**Minimum direct gap across crystals that contain lutetium and the search for a target value**

Using LDA in GPAW, the minimum direct gap of 9 crystals that contain lutetium is calculated one at a time until one comes to 1.47 eV, within 0.10 eV. The crystal structures were relaxed beforehand with a different method, PBEsol.

The mean atomic mass of each candidate is already known and is listed below.

```
candidate  structure  mean atomic mass (u)
LaLuO3          P3m1                    72
Lu2Si2O7       Fd-3m                    47
LuBi2IO4      P4/mmm                    98
NaLuHf2O6       Pmm2                    65
LuNbO4         P-4m2                    55
LuBi2BrO4     P4/mmm                    92
LuScO3          P3m1                    54
LuBi2ClO4     P4/mmm                    87
LuGaO3      P6_3/mmc                    59
```

Among crystals that contain lutetium, a higher mean atomic mass has mostly gone with a smaller minimum direct gap in earlier results. That helped decide which candidate to try.

1. I started with NaLuHf2O6, which gave 3.45 eV.
2. Since the result is above the target, I moved to a higher mean atomic mass and took LuBi2BrO4 (92 u), which gave 1.53 eV.

Since that is close enough to 1.47 eV, this crystal is the one the search was meant to find, and the search ends after two runs.